Target: a bulk modulus of 18.9 GPa (within 3.0 GPa) among 14 crystals that contain sodium. Candidates are calculated one at a time with MACE-MPA-0 using MACE.

The following values of formation energy come from earlier calculations on the candidates.

```
candidate            formation energy (eV/atom)
Na5InSe4 (P2_1/m)                         -1.00
Na2LiAgO2 (C2/c)                          -1.11
Na3Ag3I2O2 (P-4m2)                        -0.83
Na2LiTlTe3 (P4/mmm)                       -0.56
NaLiBi2O6 (Cmmm)                          -1.21
Na3Bi2PS6 (P-3m1)                         -0.60
Rb2NaTi2AgO6 (C2)                         -2.33
Na2InSn (P6_3/mmc)                        -0.14
RbNaO2 (Pmmn)                             -1.11
NaLaSn2O6 (P4/mmm)                        -2.23
Na7InO4 (Cmmm)                            -1.11
Na3P (ReO3 type)                          -0.24
NaLiFe2As2 (P4mm)                         -0.34
Cs2Na2SiO4 (P-1)                          -2.11
```

Earlier results for crystals that contain sodium show that those with a higher formation energy mostly have a lower bulk modulus. This trend guides the choice of candidates, and it applies only to crystals that contain sodium.

The search begins with NaLiFe2As2, whose bulk modulus comes out at 68.3 GPa. Above target, so a higher formation energy is needed. Na2InSn, at -0.14 eV/atom, gives 20.6 GPa. This crystal is the one that was looked for. No further candidates are checked.